# Finding a crystal of a chosen work function among films with (001) faces that contain silicon

Target: a work function of 3.9 eV, within 0.1 eV, among 12 films with (001) faces that contain silicon. Each candidate is calculated in turn with r2SCAN in VASP.

The candidates and their mean nearest-neighbour distance, taken from earlier calculations:

```
candidate      crystal structure    film  mean nearest-neighbour distance (Å)
CoSi(001)                  P2_13   8.8 Å                                 2.29
TiSi(001)                   Pnma   9.9 Å                                 2.46
W2MoSi6(001)                C222  13.2 Å                                 2.50
CoNiSi2(001)                P2_1  13.3 Å                                 2.30
PtSi(001)                   Pnma   8.9 Å                                 2.40
CoPtSi2(001)                P2_1  14.1 Å                                 2.34
SrSi2(001)                P4_132   9.7 Å                                 2.64
PtRuSiGe(001)               P2_1  14.8 Å                                 2.37
IrSi(001)                  P2_13   7.1 Å                                 2.42
TaW3Si8(001)                C2/m   4.0 Å                                 2.51
NiRuSiGe(001)               P2_1  13.9 Å                                 2.37
ZrSi(001)                   Pnma   7.9 Å                                 2.56
```

Previous results for films with (001) faces that contain silicon indicate that a larger mean nearest-neighbour distance mostly comes with a smaller work function. Candidates were chosen with this in mind.

For IrSi(001), taken first, the work function is 4.7 eV. Too high. Next comes SrSi2(001), whose mean nearest-neighbour distance is larger (2.64 Å). Result: 3.6 eV. A linear estimate from the last two results places the target near a mean nearest-neighbour distance of 2.58 Å. The closest remaining candidate, ZrSi(001) at 2.56 Å, gives 3.9 eV. This crystal is the one sought, and the search ends.